Goal: find the pressure that brings the lattice parameter a of Cu3Pd (P4/mmm) to 3.644 Å within 0.002 Å, using MEAM calculations in LAMMPS 22 Jul 2025. For this check, calculations are possible at 0, 1.5, 3 and 4.5 GPa only, and I cannot add intermediate settings.

The first run, at 4.5 GPa, gives 3.612 Å. The value so far is too low. Since pressure usually shortens the lattice parameters, I moved to 3 GPa, which gave 3.622 Å. From the last two runs, a linear estimate points to about -0.3 GPa, so I chose 0 GPa as the nearest available setting. It gives 3.643 Å. That is within tolerance, so I stopped there.